The question was at which pressure CsRbSr2I6 (P4/mmm) would have a lattice parameter c of 12.921 Å, to within 0.040 Å. Calculations with SevenNet-l3i5 in SevenNet were used to answer it. Calculations could be done only for the settings 0, 1, 2 and 4 GPa, and no values between or beyond these were available.

The first run, at 2 GPa, gave 12.430 Å. At this point the value was too low. From physics, pressure usually shortens the lattice parameters. Following this, 1 GPa was run next and gave 12.638 Å. From a straight line through the two most recent runs, the target lay at about -0.4 GPa. The next run was made at 0 GPa, the nearest available setting, and gave 12.905 Å. Since this lay within the tolerance, no further runs were needed, and three runs had been made in total.